Using AM05 in SIESTA, we calculate the effective electron mass of 10 crystals that contain zirconium one after another until one reaches 0.323 mₑ within 0.020 mₑ. All crystal structures are relaxed beforehand with PBE. Earlier calculations report the minimum direct gap of all candidates, and the table below summarises these values.

```
candidate           minimum direct gap (eV)
ZrSi2O6 (C222)                        5.292
ZrHfGe2O8 (I-4)                       3.811
ZrSnPb2O6 (P4/mmm)                    2.232
Zr2HfSiO8 (Cmmm)                      2.292
ZrHfGe2O8 (C2/m)                      1.176
ZrSi5N8 (Pm)                          2.566
Zr3HfO8 (P-4m2)                       3.983
ZrTiPb2O6 (P4/mmm)                    1.683
Mg2ZrTiO6 (P4/mmm)                    1.044
Ba2ZrTiO6 (Pmm2)                      2.683
```

Earlier results for crystals that contain zirconium show that those with a larger minimum direct gap mostly have a larger effective electron mass, and this trend guides the choice among the candidates. Starting with Zr3HfO8, we find an effective electron mass of 0.823 mₑ. To bring the value down, we select ZrTiPb2O6, whose minimum direct gap of 1.683 eV is smaller, and obtain 0.753 mₑ. The value exceeds the target, and we choose Mg2ZrTiO6, whose minimum direct gap is smaller at 1.044 eV. It gives 0.280 mₑ. A linear estimate from the last two points suggests a minimum direct gap near 1.102 eV. The closest remaining candidate is ZrHfGe2O8 (C2/m), at 1.176 eV, giving 0.326 mₑ. The result identifies this crystal as the one sought.